Identifying a crystal with a given mean nearest-neighbour distance among crystals of three elements

Objective: one of 10 crystals of three elements with a mean nearest-neighbour distance of 2.65 Å, to within 0.03 Å. Method: rVV10 in the unnamed code, one candidate per run.

The following table lists the known mean atomic mass of each candidate.

| candidate | structure | mean atomic mass (u) |
|---|---|---|
| Bi2TeS2 | R-3m | 122 |
| AlIn3Se4 | P1 | 86 |
| TaSbS4 | P-6m2 | 72 |
| SiGeP2 | P3m1 | 41 |
| CrWS4 | P-6m2 | 61 |
| NbSiC2 | P6_3mc | 36 |
| Ge4TeSe3 | R-3m | 82 |
| MoTeSe | Pmn2_1 | 101 |
| MoTe4Br | P-1 | 114 |
| MgPbO2 | P4mm | 66 |

Candidates are ordered using a trend found earlier for crystals of three elements, in which a higher mean atomic mass mostly goes with a larger mean nearest-neighbour distance.

Starting with NbSiC2, the mean nearest-neighbour distance is 1.98 Å. The value falls short of the target. MoTeSe, whose mean atomic mass is higher at 101 u, is calculated next. It gives 2.65 Å. With this result, the crystal matching the target of 2.65 Å is found.